For ScNbS4 (P2/m), the aim was to find the biaxial strain in the (100) plane at which the density came to 3.606 g/cm³, to within 0.008 g/cm³. This was done by calculations with PBE+D3(BJ), using VASP. No settings other than 0, +0.75, +1.5 and +2.25 % could be used for the runs.

A first run was made at +0.75 %. It gave 3.673 g/cm³. Because stretching a crystal usually lowers its density, and the value up to this point was too high, +2.25 % was taken as the next setting. It yielded 3.587 g/cm³. Because the target fell between the results obtained at +0.75 % and +2.25 %, the following run was made at +1.5 %. It gave 3.629 g/cm³. +1.5 % and +2.25 % were neighbouring settings, and the target of 3.606 g/cm³ lay between their results, yet neither came within the tolerance. The closer was +2.25 %, with 3.587 g/cm³. A straight line between the two results reached the target at about +1.91 %.